Screening crystals that contain lanthanum for a target shear modulus

Among 14 crystals that contain lanthanum, I look for one with a shear modulus of 17.82 GPa, within 1.00 GPa, calculating one candidate at a time with SevenNet-l3i5 in SevenNet 0.13.0. Earlier calculations give the volume per atom for each candidate, listed below.

```
candidate	structure	volume per atom (Å³)
La4B2NO4	Cm	14.6
LaMoSb3	Pbcm	26.1
LaAl2Ni	Cmmm	20.3
LaTiGe2	Cmcm	22.1
La3ZrO	Pm-3m	26.3
La3AlO6	Amm2	14.9
La3TiO6	P-62m	20.5
La2YAlO6	Pm	17.2
LaGa2BiO6	P4/mmm	11.9
LaSiB12	P4/mmm	10.3
LaZn2B	P6_222	18.4
Sr2LaTaO6	R-3	15.6
La2SiGeO7	Cm	15.6
BaSrLa2Cu2B2O10	P4	13.1
```

I let earlier results for crystals that contain lanthanum guide the choice. In those, the shear modulus is mostly lower where the volume per atom is larger.

I start with La4B2NO4, which gives 46.04 GPa.

Since the result lies above the target, I pick LaTiGe2, whose volume per atom is larger at 22.1 Å³. It gives 26.49 GPa.

From the last two results, a straight line gives about 25.4 Å³ for the volume per atom. I take LaMoSb3 (26.1 Å³), the nearest candidate left, and get 27.60 GPa.

Against the rule of thumb, LaMoSb3 takes me further from the target. Clearly more than the volume per atom matters. Since the result lies above the target, I pick La3ZrO, whose volume per atom is larger at 26.3 Å³. It gives 17.69 GPa.

This meets the target 17.82 GPa within the tolerance, and the search ends with this crystal.